The task is to find, among 12 films with (0001) faces, a crystal with a surface energy of 2.12 J/m², within 0.08 J/m². Candidates are calculated one after another with PET-OMat-S in UPET. Values of the mean nearest-neighbour distance from earlier calculations are available for all candidates and are listed below.

| candidate | crystal structure | film | mean nearest-neighbour distance (Å) |
|---|---|---|---|
| TaCo3(0001) | R-3m | 16.7 Å | 2.5016 |
| Rb3Bi(0001) | P6_3/mmc | 17.4 Å | 3.8307 |
| Mg3Au(0001) | P-3c1 | 4.3 Å | 2.7485 |
| FeCo2(0001) | P-3m1 | 12.3 Å | 2.4791 |
| Ti(0001) | hcp | 13.9 Å | 2.8152 |
| CrSn2(0001) | P6_222 | 5.0 Å | 2.8467 |
| Fe3Ni2(0001) | R-3m | 4.0 Å | 2.3406 |
| SiO2(0001) | P3_121 | 10.9 Å | 1.6029 |
| VGaSb(0001) | P3_112 | 11.6 Å | 2.6932 |
| Co(0001) | P6_3/mmc | 6.1 Å | 2.4452 |
| MgCd3(0001) | P6_3/mmc | 10.1 Å | 3.1042 |
| Na3Sb(0001) | P6_3/mmc | 4.8 Å | 3.0690 |

For films with (0001) faces, earlier results indicate that a larger mean nearest-neighbour distance mostly goes with a lower surface energy, and the choice of candidates is guided by this.

The calculation for MgCd3(0001), the first candidate, yields 0.35 J/m². Too low. We move to a smaller mean nearest-neighbour distance and take Fe3Ni2(0001), whose mean nearest-neighbour distance is 2.3406 Å. The result is 2.31 J/m². A linear estimate from the last two results suggests a mean nearest-neighbour distance of about 2.4146 Å. The closest remaining candidate is Co(0001), at 2.4452 Å, which yields 2.11 J/m². Since this is within the tolerance, this crystal is the one that was looked for.